I tried to determine the strain along a shortest lattice vector under uniaxial stress at which PtTe2 (single layer) reaches a minimum direct gap of 0.983 eV, allowing a deviation of 0.006 eV. All runs were done with PBE in GPAW. I could only run the calculations at 0, +0.75, +1.5 and +2.25 %.

The first calculation was at 0 %, and the result was 1.017 eV.
I began with the extreme setting, but the value it gave was too high. All remaining settings lay on one side of it. With +1.5 % I obtained 0.938 eV.
I drew a straight line through my last two results, which crosses the target near +0.65 %. The nearest setting available was +0.75 %, giving 0.980 eV.
Since this lies within the tolerance, I took it as the final result and stopped.

The table below lists all of my runs in the order I made them.

| strain (%) | minimum direct gap (eV) |
|---|---|
| 0 | 1.017 |
| 1.5 | 0.938 |
| 0.75 | 0.980 |